Which value of the strain along [0001] under uniaxial stress brings InNi (P6/mmm) to the wanted density

My goal was a density of 8.53 g/cm³ for InNi (P6/mmm), within 0.01 g/cm³, by adjusting the strain along [0001] under uniaxial stress. I did the calculations in the unnamed code at the PBEsol level. Runs are possible only at -1.2, 0, +1.2 and +2.4 %.

Starting at 0 %, I got a value of 8.59 g/cm³. The last result was too high, and since stretching a crystal usually lowers its density, +1.2 % was the sensible next setting. That run gave 8.53 g/cm³. That falls within the tolerance, so I did not need further runs. It took two runs in all.